Aim of these runs: find the biaxial strain in the (001) plane at which the volume per atom of NaCl (rock salt) comes to 21.874 Å³ within 0.080 Å³. Method: PBEsol, program: GPAW. I can only run the calculations at -2.4, -1.2, 0, +1.2 and +2.4 %.

At -2.4 % the first run gives 20.997 Å³. The last result is too low, and stretching a crystal usually gives it more volume. I therefore chose 0 % as the next setting. Result: 21.820 Å³. This is close enough to 21.874 Å³, and the search ends.